The question for MgGeP2 (I-42d) is at which share of Mg replaced by Be its median optical transition energy reaches 5.39 eV, within 0.01 eV. We answer it with HSE06 calculations in VASP. The calculations can be done at 0, 25, 50, 75 and 100 % and at no other settings.

The search begins at 75 %, with a result of 5.58 eV. This is too high. A single run says nothing about which way the value moves, so we tried 100 % as well and got 5.71 eV. From a linear estimate through the last two points, the target lies near 38 %. We ran the closest available setting, 50 %, and obtained 5.49 eV. The last two runs define a straight line that crosses the target at about 27 %. At 25 %, the closest setting we can use, the result is 5.42 eV. The direction was right, but the step was too short. At 0 %, further along, the result is 5.39 eV. The value is within the tolerance, and we stopped the search at this point, after five runs in total.